This section determines, by MACE-MPA-0 calculations in MACE, the pressure that brings the volume per atom of SrCaHf2O6 (P4/mmm) to 13.139 Å³ with a tolerance of 0.040 Å³. The set of permitted settings is limited to 0, 3, 6 and 12 GPa, and any run must use one of these.

The search begins at 0 GPa, where the value is 14.001 Å³. It is known that pressure lowers the volume per atom. With the present value too high, the search therefore moves to 3 GPa, which returns 13.761 Å³.

On a linear estimate from the two most recent runs, the target lies near 10.8 GPa. A run at 12 GPa, the nearest available setting, gives 13.152 Å³. This is within tolerance of the target, so the search ends here.